Task: find the biaxial strain in the (0001) plane at which the strain normal to the plane of GaIn3Se3S (P3m1) reaches 1.21 % within 0.10 %, using r2SCAN+D3(BJ) calculations in the unnamed plane-wave code. The search is restricted to the settings -2, -1, +1 and +2 %.

The run at +2 % comes out at -1.33 %. Value too low. Since a crystal that is stretched in a plane usually gets thinner across it, next: -1 %, giving 0.62 %.

A linear estimate puts the target at about -1.9 %, so -2 % is next and gives 1.22 %. This is within the tolerance of the target, so the search ends.